The task is to find the biaxial strain in the (001) plane at which Si3Ge3N8 (Imm2) has an effective hole mass of 0.960 mₑ, to within 0.010 mₑ. The calculations use LDA in the unnamed plane-wave code. Only the following settings are available for runs: -1.5, 0, +1.5 and +3 %.

At 0 %, the starting point, the result is 0.753 mₑ. The first value lies below the target. To learn which way to move, we add a run at -1.5 %, giving 0.956 mₑ. The value falls within the tolerance, so no further runs are needed. In all, the search took two runs.